Which of the crystals of space group P3m1 that contain oxygen has the wanted elastic constant C11

Among 12 crystals of space group P3m1 that contain oxygen, I looked for one with an elastic constant C11 of 389.4 GPa to within 4.0 GPa, running MACE-MPA-0 in MACE on one candidate after the other. Earlier calculations give the volume per atom for every candidate, listed below.

```
candidate,volume per atom (Å³)
LaGd3O6,15.0
AlCuO2,11.7
Mg3CdO4,13.3
LiYSeO,19.2
LiYSO,18.1
Mg3Zn3Cd2O8,13.4
Ga2CO,12.7
Zn3GeO4,13.5
SrZrCO,19.0
ZnCdO2,14.6
LiYTeO,21.2
ZrHfTaO6,10.9
```

Earlier results for crystals of space group P3m1 that contain oxygen show that those with a larger volume per atom mostly have a lower elastic constant C11. That guides the choice of the next candidate. The search begins with LaGd3O6, which gives 208.5 GPa. That is too low, so the next pick has a smaller volume per atom: ZrHfTaO6, with 10.9 Å³. It gives 387.4 GPa. This is close enough to 389.4 GPa, and the search ends here after two runs.